# Search over biaxial strain in the (0001) plane for a target volume per atom of V2GaC (P6_3/mmc)

Calculations with r2SCAN+D3(BJ)-ATM+SOC in the unnamed plane-wave code are used to find the biaxial strain in the (0001) plane at which the volume per atom of V2GaC (P6_3/mmc) comes to 11.66 Å³, within 0.02 Å³. The runs are limited to -1, 0, +1 and +2 %, and no other settings can be calculated.

A first run was made at -1 %, giving 11.53 Å³.

With the value so far being too low, the search is moved towards 0 %, because stretching a crystal usually gives it more volume. This run gives 11.67 Å³. This agrees with the target of 11.66 Å³ within the tolerance. The search is therefore completed, after two runs.